To find out at which pressure the band gap of MgCN2 (R-3m) equals 4.182 eV to within 0.020 eV, a series of r2SCAN calculations was run in GPAW. Only the settings 0, 4, 8, 12 and 16 GPa were available for the runs.

A first run was made at 0 GPa and gave 4.299 eV. Run one used an end setting and came out too high. That leaves settings on one side only. Next is 8 GPa, which gives 4.152 eV. As the target is somewhere between the results at 0 GPa and 8 GPa, a run at 4 GPa, between the two, was made next, and the result is 4.227 eV. Neither 4 GPa nor 8 GPa meets the tolerance, although the target of 4.182 eV lies between their results and the two settings are neighbours. The closest result is 4.152 eV, from 8 GPa. Drawing a straight line between both results gives about 6.4 GPa for the target.